The question here is at which biaxial strain in the (11-20) plane the minimum direct gap of SiGe (R-3m) reaches 0.78 eV, within 0.01 eV, and calculations with PBEsol in VASP are used to answer it. The search is confined to the settings -1.5, -1, -0.5 and 0 %, since these are the only ones at which a run can be made.

The search opens with a run at 0 %, which gives 0.89 eV.

The search began at an end of the available settings, where the result proved too high. With every remaining option on the opposite side, the natural next step was −1 %, and it produced 0.82 eV.

Taking the last two results as lying on a straight line gives an estimate of about −1.57 % for the target. The closest setting available is −1.5 %, where the calculation gives 0.78 eV.

With 0.78 eV at −1.5 %, the target of 0.78 eV is met, and the search ends after three runs.